The task is to find the pressure at which Ge (diamond) has a mean nearest-neighbour distance of 2.4337 Å, allowing a deviation of 0.0020 Å. To do so, we perform calculations with SCAN in VASP. The calculations can be carried out only at the following settings: 0, 1, 2 and 4 GPa.

Our starting point is 0 GPa, which gives 2.4516 Å. The value so far is too high. We know that pressure usually brings the atoms closer together, so the next setting to try is 2 GPa. It gives 2.4324 Å. Since this value is close enough to the target of 2.4337 Å, the search is complete. It took two runs. Interpolation between the runs places the exact value of 2.4337 Å at about 1.86 GPa.